A crystal is sought among 12 crystals of three elements whose minimum direct gap lies within 0.100 eV of 1.581 eV. The candidates are calculated in turn with HSE06@PBE, run in GPAW 26.7.0. The structures used here come from an earlier relaxation with PBEsol. Known mean atomic masses of the candidates:

\begin{tabular}{lrr}
\hline
candidate & structure & mean atomic mass (u) \\
\hline
Ga3As2P & I-4m2 & 65.0 \\
K3SbO3 & I-43m & 41.0 \\
LuYO3 & R-3c & 62.4 \\
OsSnS & Pmn2\_1 & 113.7 \\
MgZnO2 & Ima2 & 30.4 \\
MgZnO2 & I4\_1/amd & 30.4 \\
AlIn3As4 & P-4m2 & 83.9 \\
Sr2SnO4 & I4/mmm & 51.1 \\
BaNaP & P-62m & 63.8 \\
CsPbI3 & Pnma & 144.2 \\
MgCdTe2 & P-4m2 & 98.0 \\
Ba2SnO4 & I4/mmm & 65.3 \\
\hline
\end{tabular}

For crystals of three elements, earlier results suggest that a higher mean atomic mass usually comes with a smaller minimum direct gap, so the choice follows that trend.

1. We start with MgZnO2 (I4_1/amd), which gives 4.768 eV.
2. This is too high, so a crystal with a higher mean atomic mass is taken next: MgCdTe2, with 98.0 u. It gives 2.255 eV.
3. From a linear estimate, the target corresponds to a mean atomic mass of roughly 116.1 u. We therefore calculate OsSnS, whose mean atomic mass of 113.7 u is nearest to this, and obtain 1.542 eV.

Since this value is within the tolerance of the target, the crystal is the one sought, found after three runs.